## Screening crystals of space group Cm that contain tin for a target bulk modulus

I looked for a bulk modulus of 74 GPa, within 4 GPa, among 11 crystals of space group Cm that contain tin. Each candidate was calculated in turn, using PET-OMAD-S in UPET 0.3.1. The table lists the formation energy of every candidate. These values come from earlier calculations.

```
candidate     formation energy (eV/atom)
SnPb4Te2Se3                      -0.4418
TiSn3TeSe3S4                     -0.5398
W2GeSn3                           0.2717
Hf2Sn2TeS7                       -0.8891
Si4GeSn                           0.0604
Tl2CdSnSb4                        0.0955
In2CdSnSb4                       -0.0275
SiGe2Sn3C6                        0.5561
Si4Ge5Sn2C                        0.1583
Si5SnC2                           0.2771
Ga2CdSnSb4                       -0.0389
```

The choice follows a trend seen for crystals of space group Cm that contain tin: where the formation energy is higher, the bulk modulus is mostly higher too. I started with In2CdSnSb4, which gave 43 GPa. That is too low, so I picked a crystal with a higher formation energy: W2GeSn3, at 0.2717 eV/atom. It gave 148 GPa. A linear estimate from the last two results points to a formation energy near 0.0608 eV/atom. The closest remaining candidate is Si4GeSn (0.0604 eV/atom). The result was 73 GPa. That matches 74 GPa within the tolerance. This is the one. It took three runs.